# A crystal with the wanted band gap among crystals of three elements

Here is the search for a band gap of 1.763 eV, within 0.100 eV, among 12 crystals of three elements. Each candidate was calculated in turn with r2SCAN in GPAW. For the geometries, I used structures relaxed with PBEsol.

The mean atomic mass was already known for every candidate, as listed below.

| candidate | mean atomic mass (u) |
|---|---|
| ZrGeO4 (P-4m2) | 37.98 |
| Cs2SnI6 (Fm-3m) | 127.33 |
| TiSiO4 (P2/c) | 23.32 |
| MnFe2Ni3 (Pmmm) | 57.12 |
| HfInPd2 (Heusler) | 126.54 |
| YNbO4 (P2/c) | 40.97 |
| Al3SbAs2 (Cmc2_1) | 58.76 |
| In7As3P4 (Cm) | 82.31 |
| GaInN2 (P-4m2) | 53.14 |
| LiNbO3 (P4mm) | 29.57 |
| InHF2 (P4/mmm) | 38.46 |
| Mn3InC (Pm-3m) | 58.33 |

Among crystals of three elements, a higher mean atomic mass has mostly gone with a smaller band gap in earlier results. That steered which candidate I picked next. Starting with GaInN2, I got a band gap of 0.701 eV. With the result too low, TiSiO4 came next because of its lower mean atomic mass (23.32 u). It gave 3.028 eV. A straight line through the last two results puts the target at a mean atomic mass of about 39.53 u. Of the candidates left, InHF2 comes nearest (38.46 u), and it gave 1.739 eV. This one fits, and the search ended after three runs.